Among 15 films with (10-10) faces, we seek one with an ionisation energy of 4.4 eV within 0.1 eV. The ionisation energy is calculated for one candidate at a time with r2SCAN in GPAW.

Earlier calculations provide the band gap for every candidate, as summarised in the following table.

```
candidate        crystal structure              film  band gap (eV)
Cs3BrCl2(10-10)              P-3m1             8.6 Å           4.19
ZnPbSeS(10-10)              P6_3mc             3.4 Å           1.75
CdTe(10-10)               wurtzite            15.8 Å           1.55
KSnAs(10-10)                P6_3mc             7.1 Å           0.49
Ge3Sn(10-10)                 P-3m1  10.8 Å, H-capped           0.52
MgTe(10-10)                 P6_422             6.5 Å           2.41
InN(10-10)                wurtzite            12.2 Å           0.34
Ge(10-10)                 P6_3/mmc  13.9 Å, H-capped           0.84
ZrSiC2(10-10)               P6_3mc            14.2 Å           0.24
BeS(10-10)                wurtzite            17.7 Å           3.99
HgSe(10-10)                 P3_121             6.2 Å           1.32
SiO2(10-10)                    R32             4.6 Å           4.45
HgTe(10-10)               wurtzite             4.0 Å           1.22
Cd2SeS(10-10)               P6_3mc            11.0 Å           1.21
MgO(10-10)                wurtzite            14.3 Å           3.57
```

Among films with (10-10) faces, previous calculations indicate that a larger band gap generally accompanies a higher ionisation energy, and the selection is made accordingly. For the first candidate, MgTe(10-10), the calculation yields 5.6 eV. With the result too high, Ge(10-10) is selected for its smaller band gap (0.84 eV). Its calculated value is 4.4 eV. This crystal is therefore the one sought, and the search ends after two runs.